Finding the biaxial strain in the (001) plane that gives SnSiO4 (Cmmm) a target minimum direct gap

Using SCAN in GPAW 26.7.0, the biaxial strain in the (001) plane was adjusted from run to run to bring the minimum direct gap of SnSiO4 (Cmmm) to 2.55 eV, within 0.03 eV. The calculations use structures previously relaxed with a different method, PBEsol. The available settings are limited to -2, -1, 0, +1 and +2 %.

A first calculation at 0 % returns 2.85 eV. Too high so far. To establish the direction, a second point is taken at -2 %, which yields 3.22 eV. From a linear estimate the target should lie at roughly +1.6 %. The run is made at +2 %, the closest available setting, and returns 2.53 eV. The value is accepted, being within the tolerance, and the search ends.